C (diamond): the share of C replaced by Si needed for a target mean nearest-neighbour distance

For C (diamond), the share of C replaced by Si is sought that brings the mean nearest-neighbour distance to 2.352 Å, within 0.040 Å, using PBEsol calculations in VASP. Calculations are available only at 0, 12.5, 50, 87.5 and 100 %.

The first run, at 12.5 %, gives 1.626 Å. Below the target, and with one run the way to go is unclear. The run at 0 % gives 1.540 Å. The last step went the wrong way. The next run, on the other side at 50 %, gives 1.888 Å.

That moved toward the target but fell short, so the search continues to 87.5 %, which gives 2.122 Å. The last step went the right way but not far enough. The next run, further on at 100 %, gives 2.354 Å. This meets the target: at 100 %, the value is 2.354 Å, after five runs. Between the runs, interpolation gives about 99.9 % for a value of exactly 2.352 Å.